Our goal is a Debye temperature of 441.83 K, within 7.00 K, among 9 crystals of space group Pmm2 that contain nickel. We compute the Debye temperature of one candidate after another with PET-OMat-S in UPET. The table lists the mean nearest-neighbour distance of every candidate, taken from earlier calculations.

\begin{tabular}{lr}
\hline
candidate & mean nearest-neighbour distance (Å) \\
\hline
Co4Ni5Cu3 & 2.48 \\
ZnFeNiAg & 2.59 \\
MnFe2Ni6Pd3 & 2.58 \\
NiCuAuPt & 2.65 \\
In2Ni3Cu3Sb2 & 2.52 \\
Co4Ni2Cu5Pt & 2.49 \\
CoNi2Cu2Rh & 2.49 \\
InNiCuSn & 2.64 \\
FeCoNi2 & 2.48 \\
\hline
\end{tabular}

For crystals of space group Pmm2 that contain nickel, earlier results link a larger mean nearest-neighbour distance to a lower Debye temperature in most cases. We let this steer the search. For InNiCuSn, our first candidate, the Debye temperature is 207.27 K. The result falls short, so we pick Co4Ni5Cu3, whose mean nearest-neighbour distance is smaller at 2.48 Å. We obtain 435.64 K. This is the crystal we are looking for, so the search stops here.